Which of 12 germanium-doped crystals that contain silicon has a substitution energy of 0.48 eV within 0.05 eV? Candidates are calculated one after the other with PBEsol in GPAW. Values of change in volume per atom for each candidate, from earlier calculations, are listed below.

```
candidate,crystal structure,defect,change in volume (%)
NbSi2,I4/mmm,"Ge-doped, cell of 27 atoms",0.6
Si4SnC5,P3m1,"Ge-doped, cell of 40 atoms",0.7
HfTi3Si8,C222,"Ge-doped, cell of 24 atoms",0.7
Ba3SrSi8,R32,"Ge-doped, cell of 24 atoms",0.6
NiSi2,fluorite,"Ge-doped, cell of 24 atoms",0.9
HfVSi,P4/nmm,"Ge-doped, cell of 24 atoms",0.4
CoSi,P2_13,"Ge-doped, cell of 32 atoms",0.8
RuSi,CsCl type,"Ge-doped, cell of 32 atoms",0.6
SiP2,Pa-3,"Ge-doped, cell of 24 atoms",1.4
Cu2HgSiSe4,I-4,"Ge-doped, cell of 32 atoms",0.9
ZnAg2SiO4,Pc,"Ge-doped, cell of 32 atoms",1.6
V6GaSi,Pm-3,"Ge-doped, cell of 32 atoms",-0.2
```

For germanium-doped crystals that contain silicon, earlier results indicate that a larger change in volume per atom mostly goes with a higher substitution energy. The next candidate is chosen on this basis. Ge-doped SiP2 is calculated first and gives 0.74 eV. Above target. Next is Ge-doped NiSi2, with a smaller change in volume per atom (0.9 %). Result: 0.45 eV. This meets the target of 0.48 eV, so the search ends with this crystal after two runs.